The aim was a strain normal to the plane of 0.4 % for Mg (hcp), within 0.1 %, by adjusting the biaxial strain in the (0001) plane. All runs were EAM calculations in LAMMPS. Bear in mind that the only settings available for runs are -2, -1, +1 and +2 %.

At -2 %, the starting point, the result was 0.7 %. So far the value had come out too high. As a crystal that is stretched in a plane usually gets thinner across it, the sensible next step was +1 %, and that run gave -0.5 %. Fitting a straight line to the last two runs points to about -1.3 %. The run at -1 %, as close to that as the settings allow, gave 0.4 %. That falls within the tolerance, so no further runs were needed.